Here is a search problem. For WS2 (P6_3/mmc), at which share of S replaced by Te does the lattice parameter c come to 14.0457 Å within 0.0200 Å? The runs use rVV10 in VASP. The available settings are limited to 0, 37.5, 62.5, 75 and 100 %.

The first run, at 100 %, gives 14.2922 Å. We began at one end of the range and got a value above the target. The search can only continue in one direction now. Trying 75 % gives 14.1127 Å.

The last two runs define a straight line that meets the target at around 66 %. At 62.5 %, the closest setting, we get 14.0002 Å. No setting meets the target. The neighbouring settings 62.5 % and 75 % give results on either side of 14.0457 Å, yet both miss the tolerance. Of the two, 62.5 % comes closest with 14.0002 Å. Drawing a straight line between them, we would expect the target at about 68 %.